Exercise: at which biaxial strain in the (001) plane does the density of CsPbF3 (cubic perovskite) reach 5.53 g/cm³, within 0.02 g/cm³? Calculations with PBE in GPAW answer this. Runs are possible only at -2, -1, 0, +1 and +2 %.

Run 1, at 0 %, gives 5.62 g/cm³. So far the result is too high, and stretching a crystal usually lowers its density. This points to +2 %, which gives 5.45 g/cm³. A straight line through the last two runs reaches the target at about +1.1 %. The nearest available setting is +1 %, which gives 5.54 g/cm³. This lies within the tolerance, so the search ends after three runs.